Consider CoNi5Ir2Si8 (Pm). Calculations with PET-OMAD-S in UPET are used to find the pressure at which its density equals 8.087 g/cm³, to within 0.010 g/cm³. The setting cannot be varied freely here, because results can be obtained at 0, 1.5, 3 and 6 GPa and at no other values.

A first calculation at 0 GPa yields 8.022 g/cm³. So far the value is too low. Since pressure raises the density, the next setting should lie on the side that corrects this, and we therefore try 3 GPa, which gives 8.146 g/cm³. A linear estimate from the last two points puts the target at roughly 1.6 GPa, so the next run is at 1.5 GPa, the nearest setting we can use. It yields 8.085 g/cm³. Since this is close enough to the target of 8.087 g/cm³, no further runs are needed.